The aim is to find the share of Li replaced by Na at which LiC (Immm) has a mean nearest-neighbour distance of 1.946 Å, to within 0.010 Å. The runs use PBE in SIESTA. Only a fixed set of settings can be run here: 0, 25, 50, 75 and 100 %.

Run one is at 50 % and yields 1.841 Å.

That is too low. One run alone does not tell which way to go, so the next is at 0 %. It gives 1.747 Å.

The result moved away from the target, so we go to the other side, at 75 %, and get 1.897 Å.

The linear estimate from the last two runs is about 99 %. The closest available setting is 100 %, and it gives 1.940 Å.

This meets the target, and we stop.